Finding the biaxial strain in the (001) plane that sets the density of HfSnS4 (Cmmm)

We wish to know the biaxial strain in the (001) plane at which the density of HfSnS4 (Cmmm) comes to 5.12 g/cm³, give or take 0.01 g/cm³. Calculations with MACE-MPA-0, carried out in MACE, will settle the question. It should be borne in mind that the computations are limited to -2.4, -1.6, -0.8 and 0 %.

A first calculation at -0.8 % yields 5.17 g/cm³.

Our value is too high at this stage. Since stretching a crystal usually lowers its density, the next setting to try is 0 %, and it gives 5.12 g/cm³.

That result is close enough to the target of 5.12 g/cm³, and the search ends after two runs.